At which thickness of a film with (001) faces does the ionisation energy of BaCl2 (Pnma) come to 7.8 eV, within 0.1 eV? We answer this with HSE06@PBE calculations in GPAW 26.7.0. We took structures that had already been relaxed with PBEsol. The settings we can compute are limited to 4.7, 9.4, 14 and 18.7 Å.

The first run, at 14 Å, gives 7.6 eV.

We are below the target but do not yet know which way to go, so we also run at 9.4 Å. That gives 7.8 eV. With that, the result is within the tolerance and the search is done.